Search over biaxial strain in the (001) plane for ZrTi3O8 (C2/m): the mean nearest-neighbour distance should come to 1.960 Å within 0.001 Å. Calculations: LDA, Quantum ESPRESSO. Only the settings -2, -1, 0, +1 and +2 % are open for runs.

The first run, at +1 %, gives 1.953 Å. So far the result is too low. Because stretching a crystal usually moves its atoms apart, the search moves to +2 %. The result there is 1.960 Å. This meets the target within the tolerance, and no further runs are needed.